Crystals that contain phosphorus: locating a target bulk modulus

The task is to find a crystal with a bulk modulus of 54.7 GPa, within 0.6 GPa, among 12 crystals that contain phosphorus. The bulk modulus of each candidate is computed separately with GFN1-xTB in tblite 0.8.0.

Earlier calculations give the following values of volume per atom for the candidates.

| candidate | structure | volume per atom (Å³) |
|---|---|---|
| Ga4SbAs2P | Pmm2 | 24.743 |
| AlGaIn2P4 | Pm | 23.878 |
| Ga2InAsP2 | Cc | 23.642 |
| In5As3P2 | R3m | 27.402 |
| B3AsP2 | Pmm2 | 12.337 |
| In4As3P | Cmm2 | 27.671 |
| In3AsP2 | Pm | 27.020 |
| AlGaInP3 | Pc | 23.093 |
| AlGa2AsP2 | C222_1 | 22.332 |
| AlGa3In2P6 | C2 | 23.204 |
| In7As6P | R3 | 27.866 |
| Ga2In3P5 | R3m | 24.610 |

For crystals that contain phosphorus, earlier results indicate that the bulk modulus is mostly lower where the volume per atom is larger. The choice of candidates follows this trend.

The first run concerns Ga2InAsP2 and gives 68.2 GPa. This result is too high. A crystal with a larger volume per atom is tried next. That is Ga4SbAs2P, with a volume per atom of 24.743 Å³. It gives 59.5 GPa. The result exceeds the target. We therefore choose In3AsP2, whose volume per atom is larger (27.020 Å³), and obtain 62.4 GPa. Contrary to the expected trend, In3AsP2 lies further from the target. The volume per atom alone does not decide the outcome, and we proceed. To bring the value down to the target, we chose a crystal with a larger volume per atom, namely In7As6P at 27.866 Å³. The result is 54.5 GPa. This crystal is the one sought, and the search ends.